## Data on Al4Co3Ru (P4/mmm): surface energy versus thickness of a film with (110) faces

The aim here is to find the thickness of a film with (110) faces at which the surface energy of Al4Co3Ru (P4/mmm) reaches 2.452 J/m² within 0.006 J/m², using PBEsol calculations in Quantum ESPRESSO. Runs are available at 4.1, 6.1, 8.1 and 10.1 Å and at no other settings, which means the setting in question can only be one of these.

At 6.1 Å, the first value obtained is 2.472 J/m². This is too high, and since one run alone does not show which way to go, a second run is made at 8.1 Å, giving 2.470 J/m². Continuing in the same direction, the next run at 10.1 Å gives 2.454 J/m². That is close enough to 2.452 J/m² to fall within the tolerance, and no further runs were needed.